For Ag5BrCl4 (C2/m) we set out to find the biaxial strain in the (001) plane at which its in-plane stress reaches 0.62 GPa, within 0.10 GPa, by calculation with PBEsol in VASP. Our runs are restricted to -3, -1.5, +1.5 and +3 %, which means any answer must come from among these points.

A first run at +3 % yielded 1.18 GPa.

The value obtained so far was too high, and since more stretching needs more tensile stress, the search moved to −1.5 %, which gave −0.60 GPa.

A straight line through the last two runs reaches the target at about +1.6 %. The nearest available setting is +1.5 %, and the run there gave 0.60 GPa.

This lies within the tolerance, so the search ended here after three runs.